We ask at which biaxial strain in its plane the effective electron mass of Mo4Se7S (single layer) reaches 0.950 mₑ, within 0.020 mₑ. We answer this with PW91 calculations in GPAW. Structural relaxation preceded these calculations and used PBEsol. Calculations are available only at -1, 0, +1 and +2 %.

At 0 %, the first calculation yields 0.664 mₑ. The result lies below the target. A second run at +2 % is needed to find the direction. It yields 0.485 mₑ.

The step moved the value away from the target. A run at -1 %, on the opposite side, returns 0.954 mₑ. It matches 0.950 mₑ within the tolerance. The search ends after three runs. Interpolating the runs, we estimate that -0.99 % would give exactly 0.950 mₑ.